We look for the biaxial strain in the (001) plane at which Ga5InP6 (Cm) has a minimum direct gap of 0.640 eV (to within 0.020 eV), using LDA in SIESTA 5.4.2. The geometries used here come from earlier relaxations with PBE. Runs can be performed at -1.5, 0, +1.5 and +3 %, but not at any intermediate setting.

We start at 0 %, which gives 1.037 eV. The value is above the target. A second run at +3 % is needed to find the direction, and gives 0.650 eV. The result falls within the tolerance, and no further runs are needed.